### Selection of a crystal by Young's modulus among crystals of space group R3m

To identify a crystal with a Young's modulus of 91 GPa (tolerance 1 GPa) among 12 crystals of space group R3m, candidates were calculated sequentially with GFN1-xTB in tblite 0.8.0. Values of mean nearest-neighbour distance for each candidate, from earlier calculations, are listed below.

| candidate | mean nearest-neighbour distance (Å) |
|---|---|
| Al5P4N | 2.2841 |
| Al2GaIn2P5 | 2.4328 |
| Al4As3P | 2.3985 |
| Al3GaAs3P | 2.4109 |
| Al2Ga5SbAs6 | 2.4711 |
| GeSn9 | 2.7537 |
| Al3In2P5 | 2.4270 |
| Al4AsP3 | 2.3904 |
| Al3In4P7 | 2.4719 |
| Ga2In3AsP4 | 2.4968 |
| Ga5In2As7 | 2.4814 |
| BN | 1.4462 |

In earlier results for crystals of space group R3m, mean nearest-neighbour distance and Young's modulus mostly change in opposite directions. Candidates are chosen accordingly.

For BN, the first candidate, the calculated Young's modulus is 196 GPa.

Too high. Moving to a larger mean nearest-neighbour distance, the next run is Al4AsP3 (mean nearest-neighbour distance 2.3904 Å), with a result of 91 GPa.

This crystal is the one sought, and the search ends.